# Determination of the strain along the line at right angles to a shortest lattice vector under uniaxial stress at which SnPHO3 (single layer) attains a given effective hole mass

At what strain along the line at right angles to a shortest lattice vector under uniaxial stress does the effective hole mass of SnPHO3 (single layer) come to 1.831 mₑ? A result within 0.009 mₑ is accepted, and each run is made with r2SCAN in VASP 6.6.1. Calculations can be carried out at the following settings only: 0, +0.75, +1.5 and +2.25 %.

A first run is made at +1.5 %, and a value of 1.891 mₑ is obtained. The value exceeds the target, but one run does not show which way to go. A further run at 0 % is made, and 1.778 mₑ is obtained. If the last two points are joined by a straight line, the target is met at roughly +0.70 %. At +0.75 %, the nearest setting that can be used, the result is 1.833 mₑ. Since this lies within the tolerance, no further run is needed.